Among 14 crystals of four elements, I looked for one with a maximum instantaneous d-shell moment of 1.81 μB, give or take 0.10 μB. Each candidate was calculated separately with PBEsol+DMFT in w2dynamics 1.1.5 on the bands of Quantum ESPRESSO 7.5. Before these calculations, the structures had been relaxed with r2SCAN, which is another method. The DMFT results are for the paramagnetic state at 600 K. Here is the maximum lasting d-shell moment for each candidate, taken from earlier calculations:

<table>
<tr><th>candidate</th><th>structure</th><th>max. lasting moment of a d shell (μB)</th></tr>
<tr><td>AlNi2Cu3O6</td><td>C2/m</td><td>1.67</td></tr>
<tr><td>Ti2TaSi4Ge2</td><td>C222</td><td>0.05</td></tr>
<tr><td>Ti2Ta2CN</td><td>P3m1</td><td>0.15</td></tr>
<tr><td>TiCoSiGe</td><td>Pmn2_1</td><td>0.11</td></tr>
<tr><td>HfTlIrRu</td><td>F-43m</td><td>0.07</td></tr>
<tr><td>Al2Ni2Cu3Ag3</td><td>Pm</td><td>0.40</td></tr>
<tr><td>TiTaCN</td><td>R3m</td><td>0.06</td></tr>
<tr><td>SrCuPbO3</td><td>C2/c</td><td>0.10</td></tr>
<tr><td>ZnCuGe2O6</td><td>R3</td><td>0.93</td></tr>
<tr><td>SrYFe2O5</td><td>P4/mmm</td><td>4.11</td></tr>
<tr><td>Ba2TiRuO6</td><td>P4/mmm</td><td>1.00</td></tr>
<tr><td>Mn2GaAgSe4</td><td>I-42m</td><td>4.80</td></tr>
<tr><td>CrIn2TeO8</td><td>Cmmm</td><td>2.03</td></tr>
<tr><td>HfWMoN3</td><td>Imm2</td><td>0.17</td></tr>
</table>

Earlier results for crystals of four elements show that a larger maximum lasting d-shell moment mostly goes with a larger maximum instantaneous d-shell moment, so that's a useful guide for picking the next candidate.

The first candidate is HfWMoN3, and its maximum instantaneous d-shell moment comes out at 1.68 μB.

Too low. Moving to a larger maximum lasting d-shell moment, the next candidate is ZnCuGe2O6 (0.93 μB), which gives 0.97 μB.

ZnCuGe2O6 went in the opposite direction to what the maximum lasting d-shell moment suggested, so the maximum lasting d-shell moment is only a rough guide. Since the result is below the target, I picked a crystal with a larger maximum lasting d-shell moment, CrIn2TeO8 with 2.03 μB, and got 2.36 μB.

From the last two results, a linear estimate gives a maximum lasting d-shell moment of about 1.59 μB. Of the remaining crystals, AlNi2Cu3O6 is nearest with 1.67 μB. Its result is 1.78 μB.

This crystal fits 1.81 μB, which means the search is over after four runs.